Which biaxial strain in the (001) plane gives NbWMo2 (Pm) a density of 11.463 g/cm³, within 0.040 g/cm³? This is found by calculation, with PBE in VASP. Calculations are limited to -3, -1.5, 0, +1.5 and +3 %.

Starting at −1.5 %, the value comes out at 12.040 g/cm³. So far the result is too high. It is known that stretching a crystal usually lowers its density. The search therefore moves to +1.5 %, which gives 11.682 g/cm³. A straight line through the last two runs reaches the target at about +3.3 %. The nearest available setting, +3 %, gives 11.478 g/cm³. That is within the tolerance, so the search ends here.